# Longitudinal speed of sound among crystals that contain tungsten

Calculations with PBEsol in the unnamed code are made, one candidate after another, to find which of 13 crystals that contain tungsten reaches a longitudinal speed of sound of 6.58 km/s within 0.06 km/s. The mean nearest-neighbour distance of each candidate, known from earlier calculations, is listed in the table below.

```
candidate,mean nearest-neighbour distance (Å)
AlWN2 (P3m1),1.894
Al2W5Mo (P-4m2),2.544
LaWO4 (Cmmm),2.021
Nb5WMo4 (P4/mmm),2.767
WN2 (P-6m2),1.634
VWSi2Ge2 (P4/mmm),2.614
TiAlRuW (F-43m),2.678
LiInW2O6 (Fm-3m),2.119
NbWMo2 (P2/m),2.733
Ta2WMoN4 (Amm2),2.185
TaW3 (Cmmm),2.726
Hf2WCN2 (P3m1),2.216
W6Mo (C2/m),2.724
```

Among crystals that contain tungsten, a larger mean nearest-neighbour distance has generally gone together with a lower longitudinal speed of sound in earlier results, and the search makes use of this.

The first candidate is TaW3, for which the longitudinal speed of sound comes out as 4.97 km/s. As the result falls short of the target, the next candidate should have a smaller mean nearest-neighbour distance. LaWO4, with 2.021 Å, gives 5.65 km/s. A smaller mean nearest-neighbour distance is called for, as the last value was too low. For WN2, with a mean nearest-neighbour distance of 1.634 Å, the calculation gives 7.49 km/s. A straight line through the last two results places the target at a mean nearest-neighbour distance of about 1.825 Å. Of the remaining candidates, AlWN2 comes nearest (1.894 Å), and it gives 6.59 km/s. The search thus ends with this crystal, whose value matches the target of 6.58 km/s within the tolerance.